### Finding the biaxial strain in the (001) plane at which BN (zinc blende) reaches a target volume per atom

Which biaxial strain in the (001) plane gives BN (zinc blende) a volume per atom of 5.96 Å³, within 0.01 Å³? Runs with MACE-MPA-0 in MACE 0.3.16 are carried out until this is settled. The setup permits calculations at -0.5, 0, +0.5 and +1 %, and no other values can be chosen.

We begin at 0 % and obtain 6.00 Å³.

Because the current value is too high and stretching a crystal usually gives it more volume, the setting is moved accordingly. The run at -0.5 % gives 5.96 Å³.

With this value the target of 5.96 Å³ is met within the tolerance, and the search is finished.